With PBEsol in CP2K 2026.2, the effective electron mass of 15 crystals that contain hafnium is calculated in turn to find one within 0.03 mₑ of 0.57 mₑ. Known values of minimum direct gap from earlier calculations:

```
candidate              minimum direct gap (eV)
Ba2HfSe2S2 (I4/mmm)                       0.62
BaSrHfSnO6 (P4_2/mmc)                     3.36
Zr3HfO8 (I-42m)                           4.12
HfSi5N8 (Pm)                              2.95
HfIn2SiO7 (Cm)                            2.65
KYHf2O6 (P4/mmm)                          3.41
CaSc2HfO6 (P4/mmm)                        1.73
KHf2AlO6 (Amm2)                           3.49
Zr3HfO8 (Amm2)                            4.18
HfCdN2 (P3m1)                             1.17
Hf2SiGeO8 (C2/m)                          1.48
HfSi7C8 (P3m1)                            1.23
ZrHf2SnO8 (Pmm2)                          2.37
ZrHfO4 (I-4m2)                            4.25
HfSn3O8 (I-42m)                           1.53
```

For crystals that contain hafnium, earlier results link a larger minimum direct gap to a larger effective electron mass in most cases, which guides the choice of candidate.

The search starts with HfSn3O8: 0.20 mₑ. That is too low, so a crystal with a larger minimum direct gap comes next: BaSrHfSnO6, with 3.36 eV. It gives 0.34 mₑ. Too low. Moving to a larger minimum direct gap, the next candidate is ZrHfO4 (4.25 eV), which yields 0.62 mₑ. The last two results, joined by a straight line, suggest a minimum direct gap of about 4.09 eV. Among the rest, Zr3HfO8 (I-42m) (4.12 eV) is nearest. It gives 0.78 mₑ. Moving to Zr3HfO8 (I-42m) took the result away from the target, so the minimum direct gap is only a rough guide. The search goes on. We are too high. A crystal with a smaller minimum direct gap should help. KYHf2O6 has 3.41 eV and gives 0.49 mₑ. By a straight line through the last two points, the target lies at a minimum direct gap near 3.61 eV. The closest candidate left, KHf2AlO6 at 3.49 eV, yields 0.58 mₑ. The search ends with KHf2AlO6, at 0.58 mₑ, after six runs.